Task for KF (rock salt): tune the biaxial strain in the (001) plane until the volume per atom hits 19.0 Å³, within 0.1 Å³. All runs use PBEsol in VASP 6.6.1. The setup allows runs at -1, 0, +1 and +2 % and at no other settings.

First run at +2 %: 19.3 Å³.

The value so far is too high. Since stretching a crystal usually gives it more volume, the next run moves to +1 %, which gives 19.0 Å³.

The result falls within the tolerance, and the search ends.